Among 12 crystals that contain tin, we want one whose volume per atom is 13.9 Å³, within 0.8 Å³. The volume per atom is calculated for each candidate in turn, with PBE in VASP 6.6.1. For reference, the known values of mean atomic mass are:

```
candidate,mean atomic mass (u)
Sn2F (Pnnm),85
ZnSnN2 (Pmc2_1),53
SnH (R-3m),60
MgSnO2 (P4_2/mmc),44
Sn2As2Se (I4/mmm),93
MgSnSb2 (P-4m2),97
Ru4Sn (P4/mmm),105
SnBi2Sb2 (Ibam),156
SnO3 (Fm-3m),42
SrSiSn (P4/nmm),78
Sn3O2 (P4/nmm),78
Ti2SnTe3 (P-6m2),100
```

Within crystals that contain tin, the volume per atom is mostly larger when the mean atomic mass is higher, based on earlier results. We lean on that here.

For the first candidate, MgSnSb2, the volume per atom is 35.8 Å³.

That is too high, so we move to a crystal with a lower mean atomic mass: SnO3, at 42 u. It gives 9.8 Å³.

From the last two runs, a linear estimate suggests a mean atomic mass near 51 u. ZnSnN2 is closest among the rest at 53 u, and it comes out at 13.9 Å³.

That matches the target of 13.9 Å³, and the search ends with this crystal.